For Sb2Te2Se (single layer), we want to find the biaxial strain in its plane at which the maximum zone-centre phonon frequency without LO shift comes to 172 cm⁻¹, within 1 cm⁻¹. We answer this with calculations using PBEsol in VASP. The settings available to us are limited to -3, -1.5, 0, +1.5 and +3 %, so the search has to stay within these values.

To start, we run the calculation at 0 %. It gives 186 cm⁻¹.

The result is higher than we want, but one run cannot tell us the direction to take. We therefore make a second run at +1.5 %, which gives 179 cm⁻¹.

The last two runs define a straight line, and that line reaches the target near +3.0 %. The closest setting on offer is +3 %. It gives 172 cm⁻¹.

We have reached 172 cm⁻¹ within the tolerance, and the search ends here.